## Finding a target density among crystals of space group I4/mmm that contain sulfur

This entry searches 10 crystals of space group I4/mmm that contain sulfur for a density of 5.732 g/cm³, within 0.100 g/cm³. Each candidate is calculated in turn with PBE in VASP 6.6.1.

The mean atomic mass of each candidate is already known and listed below.

```
candidate  mean atomic mass (u)
Zr3S2                        68
HfTi2S4                      57
Si4S                         29
Sn4Se3S                      93
GaSi2S2                      38
YS3                          46
K4SBr2                       50
Y3S                          75
Au2TeS3                     103
KFe2S2                       43
```

Within crystals of space group I4/mmm that contain sulfur, the density is mostly higher where the mean atomic mass is higher. Earlier results show this trend. It guides which candidate comes next.

Y3S is calculated first. It gives 4.735 g/cm³.

This is too low. A crystal with a higher mean atomic mass is next: Sn4Se3S, with 93 u. It gives 5.684 g/cm³.

Sn4Se3S gives 5.684 g/cm³, which matches 5.732 g/cm³ within the tolerance. The search used two runs.